### The density of ZrAl3 (I4/mmm) as a function of the biaxial strain in the (001) plane

Calculations with the unnamed plane-wave code, using PBEsol, are employed to determine the biaxial strain in the (001) plane at which the density of ZrAl3 (I4/mmm) equals 4.13 g/cm³ to within 0.01 g/cm³. Calculations are, however, available only at -2, -1, 0, +1 and +2 %, so the answer must be drawn from these settings alone.

The first run, at 0 %, gives 4.19 g/cm³. +2 % is the setting taken next. The reasoning is straightforward: the value is at present too high, and stretching a crystal usually lowers its density. At +2 % the calculation gives 4.07 g/cm³.

A straight line through the last two runs reaches the target at about +1.0 %. The nearest available setting is +1 %, which gives 4.13 g/cm³. As this is within the tolerance of the target, the search is complete, having required three runs in all.